Screening crystals that contain palladium by shear modulus

We want a crystal among 11 crystals that contain palladium whose shear modulus is 20.38 GPa to within 1.00 GPa. Each candidate is calculated separately with PBE in CP2K.

The table lists the volume per atom of each candidate, taken from earlier calculations.

```json
[
  {"candidate": "SrGa2Pd2", "structure": "I4/mmm", "volume per atom (Å³)": 20.9},
  {"candidate": "LaPd3", "structure": "Cu3Au type", "volume per atom (Å³)": 19.2},
  {"candidate": "HgPd3", "structure": "Cu3Au type", "volume per atom (Å³)": 16.7},
  {"candidate": "CsKPdBr4", "structure": "Pmmm", "volume per atom (Å³)": 40.5},
  {"candidate": "Pd8PI", "structure": "P-4", "volume per atom (Å³)": 16.9},
  {"candidate": "PdS", "structure": "P4_2/mmc", "volume per atom (Å³)": 19.5},
  {"candidate": "LaPd2Sn", "structure": "P4/mmm", "volume per atom (Å³)": 22.3},
  {"candidate": "Pd3Ge", "structure": "Cu3Au type", "volume per atom (Å³)": 15.4},
  {"candidate": "NiPdSi4", "structure": "R-3m", "volume per atom (Å³)": 15.0},
  {"candidate": "CuPd3Sn2", "structure": "Immm", "volume per atom (Å³)": 17.9},
  {"candidate": "CoPd2Si6", "structure": "I4/mmm", "volume per atom (Å³)": 15.0}
]
```

Among crystals that contain palladium, a larger volume per atom has mostly gone with a lower shear modulus in earlier results, and the search uses this.

NiPdSi4 is calculated first and gives 22.86 GPa. The last result is above the target, so HgPd3 follows, whose volume per atom of 16.7 Å³ is larger. It yields 33.33 GPa. Contrary to what its volume per atom suggests, the value for HgPd3 moved away from the target. Factors other than the volume per atom matter, and the search goes on. To bring the value down, the next choice has a larger volume per atom: LaPd2Sn, with 22.3 Å³, giving 19.40 GPa. With this result, the crystal fits the target of 20.38 GPa, and no further candidates are needed. The search took three runs.